The question is which of 16 films that contain tin has a work function of 3.881 eV, within 0.040 eV. The work function is calculated for one candidate at a time with PBEsol in VASP 6.6.1. For each candidate, the mean nearest-neighbour distance is already known from earlier calculations:

```
candidate	crystal structure	film	mean nearest-neighbour distance (Å)
CoAg2Sn(110)	F-43m	4.5 Å	2.6199
Tl2NiSnTe4(100)	I-42m	12.5 Å	2.7433
CdAuSn8(010)	C222	17.7 Å	2.8554
AuSn4(001)	Ccce	9.8 Å	2.7736
InAu2SnBi2(11-20)	R3m	7.1 Å	2.8443
GeSn2N4(010)	P2_1/m	5.0 Å	1.9005
AlAuSn2(11-20)	P-3m1	6.8 Å	2.7135
Ti2SnBrN3(110)	P4/mmm	8.6 Å	2.0890
SnPb(110)	Pmma	11.8 Å	3.0733
InAgSn(11-20)	P3m1	5.0 Å	2.8307
Ag2Pd3Sn(010)	C2/m	4.2 Å	2.7206
NiCu2Sn(100)	Pmmn	4.3 Å	2.5106
Li2AgSn2(001)	I4_1/amd	9.9 Å	2.7250
Sn9As2(001)	–	9 Å, As at the surface	2.8477
CrWSn4(0001)	–	10 Å, W at the surface	2.7740
CdSnAsP(11-20)	R3m	6.4 Å	2.5092
```

In earlier results for films that contain tin, the work function is mostly smaller where the mean nearest-neighbour distance is larger. This is used to choose the next candidate.

1. For NiCu2Sn(100), the first candidate, the work function comes out as 4.584 eV.
2. With the result too high, SnPb(110) is chosen for its larger mean nearest-neighbour distance of 3.0733 Å. It yields 3.859 eV.

This meets the target: SnPb(110) gives 3.859 eV, after two runs in all.